# Finding the biaxial strain in the (110) plane that gives SrTiO3 (P4/mbm) a chosen minimum direct gap

At what biaxial strain in the (110) plane does the minimum direct gap of SrTiO3 (P4/mbm) come to 1.935 eV, within 0.008 eV? I answered this with PBEsol calculations in VASP. In practice, runs were possible at the following settings and no others: -1.6, -0.8, 0, +0.8 and +1.6 %.

At -1.6 %, the first calculation gives 1.979 eV. The first run used the setting at one end of the available range, and the value it gave was too high. This meant that only the settings on one side of it were left to try, so the next run used 0 %, which gave 1.909 eV. The last two runs, joined by a straight line, point to about -0.59 %. At -0.8 %, the closest setting to that, the value is 1.940 eV. This lies close enough to the target of 1.935 eV, and the search was therefore stopped after three runs.